The question was which of 9 crystals that contain magnesium has a band gap of 1.6 eV, to within 0.1 eV. I calculated the band gap for one candidate at a time with LDA in VASP 6.6.1. The structures had already been relaxed with PBE+D3(BJ) before any of these calculations.

The mean atomic mass of each candidate, which was already available, is shown in the table that follows.

```
candidate,structure,mean atomic mass (u)
MgZnCl4,C2/m,38.6
MgSnO2,Imma,43.8
MgSnO2,P2_1/m,43.8
MgCuPBr,R3m,49.7
CaMgCl4,P-3m1,34.4
Mg2ZrGeO6,Pmm2,30.8
MgGeBr6,R3,72.0
CaMgCl4,P2/m,34.4
MgCdCl4,P2/c,46.4
```

Past results for crystals that contain magnesium show the mean atomic mass and band gap moving in opposite directions for the most part, with a higher mean atomic mass generally meaning a smaller band gap. That shaped the order of the search.

The search began with CaMgCl4 (P-3m1), giving 4.7 eV. That is too high, so the next candidate had a higher mean atomic mass: MgCuPBr, at 49.7 u. It gave 0.0 eV. Too low, so I moved to a crystal with a lower mean atomic mass, namely MgSnO2 (Imma) (43.8 u), which gave 1.6 eV. This crystal fits the target, so no further candidates needed checking.